Target: density of 4.392 g/cm³, tolerance 0.100 g/cm³, among 14 crystals that contain lithium. Density is computed per candidate, using PBE+D3(BJ) in CP2K 2026.2. Known mean atomic mass for each candidate:

| candidate | mean atomic mass (u) |
|---|---|
| Ca2LiGa (Heusler) | 39.20 |
| Li2In3Ag3 (Cm) | 85.24 |
| Li3PSe3S (Cm) | 40.10 |
| LiMg (CsCl type) | 15.62 |
| Li2GePbTe4 (I-4) | 100.51 |
| Li7AgO4 (P-43m) | 18.37 |
| LiI (rock salt) | 66.92 |
| LiInTe2 (I-42d) | 94.24 |
| LiF (rock salt) | 12.97 |
| LiBr (rock salt) | 43.42 |
| LiCl (rock salt) | 21.20 |
| Li2O (antifluorite) | 9.96 |
| Li2O (Pn-3m) | 9.96 |
| Li3PSeS3 (Cm) | 28.37 |

Guide for the selection: in earlier results for crystals that contain lithium, mean atomic masses and densities mostly rise together.

First candidate: LiF. Density: 2.674 g/cm³. The result is below target, so LiBr, with a higher mean atomic mass of 43.42 u, is next. It gives 3.712 g/cm³. Linear estimate: mean atomic mass near 63.37 u. LiI, at 66.92 u, is nearest among those left and gives 4.404 g/cm³. The result is close enough to 4.392 g/cm³, so this crystal is the one. Search finished.